### Finding the biaxial strain in the (111) plane that gives Si3N4 (I-43d) a target mean nearest-neighbour distance

Task: find the biaxial strain in the (111) plane at which the mean nearest-neighbour distance of Si3N4 (I-43d) reaches 1.7612 Å, within 0.0030 Å. Each run calculates the mean nearest-neighbour distance with MACE-MPA-0 in MACE. The available settings are -3, -1.5, 0, +1.5 and +3 %. Runs at other settings are not possible.

Starting at 0 %, the result is 1.7550 Å. The current value is too low. Since stretching a crystal usually moves its atoms apart, the next run uses +1.5 %, which gives 1.7632 Å. The tolerance is met, which completes the search after two runs. By interpolation, the setting for exactly 1.7612 Å is about +1.13 %.